Matching a prescribed minimum direct gap within a set of crystals that contain germanium

The question is which of 11 crystals that contain germanium has a minimum direct gap of 0.8 eV, within 0.2 eV. I calculate the minimum direct gap for one candidate at a time with r2SCAN in GPAW. The candidates and their known mean atomic masses:

\begin{tabular}{lr}
\hline
candidate & mean atomic mass (u) \\
\hline
ZnAg2GeSe2S2 (Fmm2) & 72 \\
Ge3Sn2Se4S (Cm) & 80 \\
GeSe2O6 (P2\_1/c) & 36 \\
TiGeN2O (Cm) & 33 \\
ZrSi5Ge2C4 (R3) & 35 \\
Hf4SiGeSn2O16 (P-4m2) & 55 \\
ZrHfGe2O6 (Pmm2) & 51 \\
SiGeO4 (Pmma) & 27 \\
MgZrCdGeO6 (R3) & 40 \\
Ag2GePbS4 (Ama2) & 78 \\
Si2GeN4 (Imma) & 26 \\
\hline
\end{tabular}

In earlier results for crystals that contain germanium, the ones with a higher mean atomic mass have mostly shown a smaller minimum direct gap. This guides which candidate I try next. The first candidate is SiGeO4, which gives 4.9 eV. With the result above the target, I go to a higher mean atomic mass and calculate Ge3Sn2Se4S (80 u). It gives 0.2 eV. The linear estimate points to a mean atomic mass of about 73 u. I take ZnAg2GeSe2S2, whose mean atomic mass of 72 u is nearest among the remaining ones, and get 0.4 eV. I estimate with a straight line through the last two results that the target lies at a mean atomic mass of about 56 u. The nearest remaining candidate, Hf4SiGeSn2O16 (55 u), gives 4.0 eV. Search closed without a match. From the results so far and the rule that guided the search, the wanted crystal should have a mean atomic mass between 55 u and 72 u, but none of the untried candidates falls in that range. The closest result was that of ZnAg2GeSe2S2, at 0.4 eV.